To find the biaxial strain in the (001) plane that gives W2MoSi6 (C222) a mean nearest-neighbour distance of 2.5498 Å (within 0.0005 Å), I ran the unnamed code with PBEsol at several settings. Keep in mind that the settings are limited to -1, -0.5, 0, +0.5 and +1 %.

I started at 0 %. That gave 2.5548 Å.

That is too high. One run doesn't tell which way to go, so I ran a second one at +0.5 %. It gave 2.5522 Å.

A linear estimate from the last two runs puts the target near +0.96 %. I used +1 %, the closest setting available. The result was 2.5497 Å.

This lies within the tolerance of the target. The search took three runs.

This table sums up the runs above, in order.

| strain (%) | mean nearest-neighbour distance (Å) |
|---|---|
| 0 | 2.5548 |
| 0.5 | 2.5522 |
| 1 | 2.5497 |